Among 12 crystals of space group C2/c, we look for one with a band gap of 3.73 eV, to within 0.20 eV. Each candidate is calculated in turn with LDA, using GPAW 26.7.0. The geometry of each crystal comes from an earlier relaxation with r2SCAN.

The table below lists the known mean atomic mass of each candidate.

<table>
<tr><th>candidate</th><th>mean atomic mass (u)</th></tr>
<tr><td>Li7NbAs4</td><td>36.8</td></tr>
<tr><td>Ta2O5</td><td>63.1</td></tr>
<tr><td>Li2ZrO3</td><td>25.5</td></tr>
<tr><td>LuScSi2O7</td><td>35.3</td></tr>
<tr><td>KFeSe2</td><td>63.2</td></tr>
<tr><td>K2CO3</td><td>23.0</td></tr>
<tr><td>SbO2</td><td>51.3</td></tr>
<tr><td>Li7VAs4</td><td>33.3</td></tr>
<tr><td>BaCaPdO3</td><td>55.3</td></tr>
<tr><td>Al2SiO5</td><td>20.3</td></tr>
<tr><td>V2O5</td><td>26.0</td></tr>
<tr><td>ZnSi2SnO6</td><td>33.6</td></tr>
</table>

We are guided by earlier results for crystals of space group C2/c, in which those with a higher mean atomic mass mostly show a smaller band gap.

We start with Li7NbAs4, which gives 1.35 eV. We are below the target, so we move to a lower mean atomic mass and take K2CO3 (23.0 u). The result is 3.71 eV. So this is the crystal in question, and no further candidates need to be checked.